For Cu3Pd3Sn2 (R-3m), runs with r2SCAN in VASP 6.6.1 search for the pressure that brings the lattice parameter a to 4.358 Å, within 0.007 Å. At settings other than 0, 4, 8 and 16 GPa, no runs can be done.

With 0 GPa as the starting point, the value is 4.372 Å. It is known that pressure usually shortens the lattice parameters. With the current value too high, that points to 4 GPa, and the run there gives 4.337 Å. Neither 0 GPa nor 4 GPa hits the target of 4.358 Å within the tolerance, although the two neighbouring settings bracket it. With 4.372 Å, 0 GPa comes closest. On a straight line between their results, the target falls at about 1.6 GPa.